The aim of this search is to find the pressure at which the band gap of Y2O3 (Ia-3) reaches 4.298 eV, within 0.010 eV. Each run is a PBEsol calculation in VASP. Runs are available only at the following settings: 0, 4, 8 and 12 GPa.

At 0 GPa, the first calculation gives 4.112 eV.

Because the first run was made at an extreme setting and came out too low, every remaining choice lies on one side of it. The workflow therefore moves to 8 GPa, and this run returns 4.298 eV.

That is close enough to the target of 4.298 eV, and the search stops after two runs.